The goal is a density of 5.47 g/cm³ for Zr3TiTe2O6 (Pm), within 0.01 g/cm³. We look for the biaxial strain in the (010) plane that gives it. The runs use PBE in VASP. There are runs at -0.8, 0, +0.8 and +1.6 %. Those are the only settings we can use.

We start at +0.8 %. The result is 5.32 g/cm³. The value came out too low. What we know is that stretching a crystal usually lowers its density. So 0 % is the sensible next step. It gives 5.39 g/cm³. From a straight line through the last two runs, the target sits at roughly −0.91 %. Running at −0.8 %, the closest option, gives 5.47 g/cm³. This is close enough. The run at −0.8 % gives 5.47 g/cm³. The search needed three runs.

Every run described above is in the next table. The rows follow the order of the runs.

| strain (%) | density (g/cm³) |
|---|---|
| 0.8 | 5.32 |
| 0 | 5.39 |
| −0.8 | 5.47 |